The question here is which of 9 crystals that contain iron has a density of states near the Fermi level of 0.675 states/eV per atom, within 0.020 states/eV per atom. The density of states near the Fermi level is calculated with OFR2 in VASP, one candidate at a time. The following table gives the known mean atomic mass for every candidate.

| candidate | mean atomic mass (u) |
|---|---|
| V2FeW (Heusler) | 85 |
| Fe3Sn (Cu3Au type) | 72 |
| V2FeMo (Heusler) | 63 |
| V2CrFe (Heusler) | 52 |
| FeSn (P6/mmm) | 87 |
| Fe3Pt (Cu3Au type) | 91 |
| FeNi (P4/mmm) | 57 |
| Fe2Ni2Pd5Si (P4/mmm) | 79 |
| FeSb (P6/mmm) | 89 |

The choice is guided by a trend seen in earlier results for crystals that contain iron: a higher mean atomic mass mostly comes with a higher density of states near the Fermi level.

The search opens with V2FeMo, whose density of states near the Fermi level is 0.455 states/eV per atom. That falls short, so a crystal with a higher mean atomic mass is next. For Fe2Ni2Pd5Si, with a mean atomic mass of 79 u, we find 0.987 states/eV per atom. A straight line through the last two results puts the target at a mean atomic mass of about 70 u. Of the remaining candidates, Fe3Sn comes nearest with 72 u, and it gives 0.656 states/eV per atom. It matches the target of 0.675 states/eV per atom, and the search stops with this crystal.